Which of 11 crystals of two elements has a density of states near the Fermi level of 0.14 states/eV per atom, within 0.03 states/eV per atom? Candidates are calculated one after another with PW91 in Quantum ESPRESSO. Relaxed structures served as input, obtained beforehand with PBEsol. Each candidate's mean atomic mass, known beforehand, is given in the following table.

```json
[
  {"candidate": "Nb5Te4", "structure": "I4/m", "mean atomic mass (u)": 108},
  {"candidate": "Sn5Bi3", "structure": "R3m", "mean atomic mass (u)": 153},
  {"candidate": "MoN", "structure": "P6_3/mmc", "mean atomic mass (u)": 55},
  {"candidate": "AuPd", "structure": "R-3m", "mean atomic mass (u)": 152},
  {"candidate": "RuMo", "structure": "WC type", "mean atomic mass (u)": 99},
  {"candidate": "HfSi", "structure": "Pnma", "mean atomic mass (u)": 103},
  {"candidate": "Sn5C3", "structure": "P-43m", "mean atomic mass (u)": 79},
  {"candidate": "YB6", "structure": "Pm-3m", "mean atomic mass (u)": 22},
  {"candidate": "ZrW9", "structure": "P-6m2", "mean atomic mass (u)": 175},
  {"candidate": "NbAs", "structure": "WC type", "mean atomic mass (u)": 84},
  {"candidate": "TaN", "structure": "P-62m", "mean atomic mass (u)": 97}
]
```

In earlier results for crystals of two elements, crystals whose mean atomic mass is higher mostly had a higher density of states near the Fermi level. The search follows this rule within the family. For MoN, the first candidate, the calculation gives 0.38 states/eV per atom. Since the result exceeds the target, YB6 follows, its mean atomic mass being lower at 22 u. The result is 0.12 states/eV per atom. This is the crystal the search was looking for, found after two runs.